Crystals of two elements screened for a target minimum direct gap

Among 13 crystals of two elements, one with a minimum direct gap of 10.18 eV to within 0.30 eV was sought. Candidates were calculated one at a time with HSE06 in PySCF. The geometries used here come from an earlier relaxation with PBEsol. Below, the candidates are listed together with their mean atomic mass, which is known beforehand.

| candidate | structure | mean atomic mass (u) |
|---|---|---|
| AlP | wurtzite | 28.98 |
| CdSe | wurtzite | 95.69 |
| CdS | rock salt | 72.23 |
| SiO2 | P4_2/mnm | 20.03 |
| CdSe | zinc blende | 95.69 |
| BN | wurtzite | 12.41 |
| CaCl2 | fluorite | 36.99 |
| BaF2 | fluorite | 58.44 |
| ZnS | zinc blende | 48.72 |
| SnO2 | rutile | 50.24 |
| AuI | wurtzite | 161.94 |
| Li3Bi | Fm-3m | 57.45 |
| AuI | zinc blende | 161.94 |

Earlier results for crystals of two elements show that those with a higher mean atomic mass mostly have a smaller minimum direct gap. This trend guided the choice of candidates.

Calculation starts with CdSe (wurtzite), which gives 1.31 eV. Since the value falls short, a candidate with a lower mean atomic mass comes next. That is SiO2 (20.03 u), which gives 7.30 eV. Since the value is below the target, the next choice is BN, whose mean atomic mass is lower at 12.41 u. The result is 9.98 eV. With 9.98 eV, BN meets the target after three runs.